**Which of the crystals of space group P3m1 has the required density**

Our task is to find, among 16 crystals of space group P3m1, a crystal whose density equals 4.825 g/cm³ within 0.090 g/cm³. Calculations with MACE-MPA-0 in MACE are carried out for one candidate at a time.

Each candidate's mean atomic mass is known already, and the table below lists it.

\begin{tabular}{lr}
\hline
candidate & mean atomic mass (u) \\
\hline
HfSi3Ge2C2 & 54.0 \\
GaIn2Sb3 & 110.8 \\
AgInTe2 & 119.5 \\
Mg2ZnCdO4 & 36.3 \\
ZnCd2TeSe2 & 96.0 \\
NaLiNbO2 & 31.0 \\
Sc3In3B2N8 & 38.3 \\
Mn3CdSe4 & 74.1 \\
Zn2CdCuO4 & 46.3 \\
ZrNb3Al2C2 & 56.0 \\
In2Au6PdBi & 172.7 \\
AlBP2 & 24.9 \\
GaInAs2 & 83.6 \\
Ga4In4As5P3 & 75.4 \\
Ga3SbN2 & 59.8 \\
MgHg3S4 & 94.3 \\
\hline
\end{tabular}

Since earlier results for crystals of space group P3m1 show that a higher mean atomic mass mostly accompanies a higher density, we let the mean atomic mass guide the choice.

We begin with AlBP2, for which the calculation gives 2.597 g/cm³.

As the result is too low, we proceed to Ga3SbN2, whose mean atomic mass of 59.8 u is higher. The calculation gives 5.825 g/cm³.

From a linear estimate based on the last two results, the target should lie at a mean atomic mass of about 49.0 u. The nearest candidate left is Zn2CdCuO4 (46.3 u), which gives 5.796 g/cm³.

The value lies above the target, which points to a crystal with a lower mean atomic mass. For NaLiNbO2, with 31.0 u, the result is 3.865 g/cm³.

Assuming a straight-line relation between the last two results, we arrive at a mean atomic mass of about 38.6 u. Taking Sc3In3B2N8, at 38.3 u the nearest remaining, we find 4.827 g/cm³.

The result matches the target of 4.825 g/cm³ within the tolerance, so this is the crystal we were looking for.